### Which of the crystals that contain niobium meets a target volume per atom

The aim is to find, among 12 crystals that contain niobium, one with a volume per atom of 16.64 Å³, give or take 0.70 Å³. Candidates are calculated one by one with PBE in VASP 6.6.1. For every candidate, the mean atomic mass is known in advance, as the table shows.

```
candidate    structure  mean atomic mass (u)
NbH5             F-43m                 16.32
NbCl            P4/mmm                 64.18
LaNbO             P4mm                 82.61
SrNb              R-3m                 90.26
NbB3        Cu3Au type                 31.33
Nb2Si      cubic Laves                 71.30
Nb2Te           P6/mmm                104.47
NbWS4            P-6m2                 67.50
Nb5O             F-43m                 80.09
NbC2            P6/mmm                 38.98
Li4NbBeP3        P-43m                 24.73
NbGaI2           P-3m1                104.11
```

Among crystals that contain niobium, a higher mean atomic mass has mostly gone with a larger volume per atom in earlier results. That is used here to pick candidates.

1. The search opens with Nb5O, and the result is 18.32 Å³.
2. Too high, so the next pick has a lower mean atomic mass. That is Nb2Si, at 71.30 u, and it comes out at 18.13 Å³.
3. The result is above the target. Moving to a lower mean atomic mass, we try NbCl (64.18 u), which gives 16.55 Å³.

This crystal meets the target, so the search is done.